## Looking through crystals of space group Imm2 that contain arsenic for a suitable formation energy

The task is to find which of 14 crystals of space group Imm2 that contain arsenic comes to a formation energy of -0.189 eV/atom, allowing 0.010 eV/atom. The candidates are calculated with PBE in VASP, one at a time.

For each candidate, the volume per atom has been calculated before, and the values are given in the table below.

```
candidate   volume per atom (Å³)
Al5Sb2As2P                  25.4
AlGa2AsP2                   21.7
Ga5Sb2As2P                  25.5
Ga5Sb4As                    28.7
In3AsP2                     27.5
Ga7AsP6                     21.2
Ga5Sb2As3                   26.1
In5Sb2As2P                  31.5
Al2InSbAs2                  27.5
Ga2In3As4P                  26.6
Al5SbAs3P                   24.2
Ga2InAsP2                   23.6
Al6GaAs6P                   23.2
In4BAsP4                    23.6
```

For crystals of space group Imm2 that contain arsenic, previous calculations suggest that a larger volume per atom usually goes together with a higher formation energy. The search made use of this trend.

Ga5Sb2As2P is calculated first, with a result of -0.256 eV/atom. This is too low, so the next candidate has a larger volume per atom: Ga2In3As4P, with 26.6 Å³. It gives -0.263 eV/atom. With Ga2In3As4P, the value moved away from the target instead of closer, which shows that the volume per atom does not decide everything. The search therefore continues. Since the result is below the target, a crystal with a larger volume per atom is chosen next. This is In3AsP2, whose volume per atom is 27.5 Å³, and it gives -0.232 eV/atom. The last two results give a straight line. The target lies at a volume per atom of about 28.7 Å³. Of the candidates left, Ga5Sb4As is closest (28.7 Å³). It gives -0.188 eV/atom. This is within the tolerance of the target, so this crystal is the one that was looked for.